## A chosen minimum direct gap sought among crystals that contain selenium

Calculations with r2SCAN+rVV10 in VASP were used to find, among 14 crystals that contain selenium, one whose minimum direct gap is 1.14 eV, within 0.06 eV. One candidate was calculated at a time.

From earlier calculations, the following values of mean nearest-neighbour distance are available for the candidates:

\begin{tabular}{lr}
\hline
candidate & mean nearest-neighbour distance (Å) \\
\hline
Pb2TeSe (P4/mmm) & 3.16 \\
Mg2SeS (P-4m2) & 2.48 \\
Mo2TeSeS2 (P3m1) & 2.49 \\
RuSe2 (Pa-3) & 2.48 \\
PbSe (P4/nmm) & 2.97 \\
Ge5Sn3Se4S4 (Pm) & 2.50 \\
SbAsTe2Se (R3m) & 2.89 \\
WMoSe2S2 (Cm) & 2.45 \\
AlSiSe (R-3m) & 2.41 \\
ZrSnSe3S (P3m1) & 2.66 \\
GeSn3Se4 (Pm) & 2.68 \\
Sn2SeS3 (Pm) & 2.59 \\
GaSe (C2/m) & 2.46 \\
Sn4Te2SeS (Pm) & 2.80 \\
\hline
\end{tabular}

Among crystals that contain selenium, earlier results indicate that the minimum direct gap is mostly smaller where the mean nearest-neighbour distance is larger. This served as a guide in the search. First, WMoSe2S2 was calculated, with a result of 1.47 eV. The result exceeded the target, and Sn2SeS3, whose mean nearest-neighbour distance was 2.59 Å, was chosen for its larger mean nearest-neighbour distance. It gave 1.46 eV. To bring the result down, ZrSnSe3S was taken next, as its mean nearest-neighbour distance of 2.66 Å is larger. It gave 1.28 eV. The last two results, joined by a straight line, reach the target at a mean nearest-neighbour distance of about 2.71 Å. The candidate nearest to this, GeSn3Se4 (2.68 Å), gave 1.18 eV. This agrees with the target of 1.14 eV within the tolerance, and the search was concluded with this crystal. In total, four runs were made.